**Choosing the biaxial strain in the (110) plane that gives CaC2 (I4/mmm) its target band gap**

The band gap of CaC2 (I4/mmm) is to be brought to 2.79 eV, within 0.02 eV, by choosing the biaxial strain in the (110) plane. Each run is a GLLB-SC calculation in GPAW. Structural relaxation had been carried out beforehand with PBEsol. The available settings are -3.6, -2.4, -1.2 and 0 %. Runs cannot be performed anywhere else.

The first run, at 0 %, gives 2.88 eV.

The first run, at the outermost setting, gave a value that is too high. With that, the search can only move in one direction. Next comes -2.4 %, with a result of 2.69 eV.

Linearly, the target would lie at about -1.1 %. The closest setting available is -1.2 %. It gives 2.79 eV.

This falls within the tolerance, which ends the search.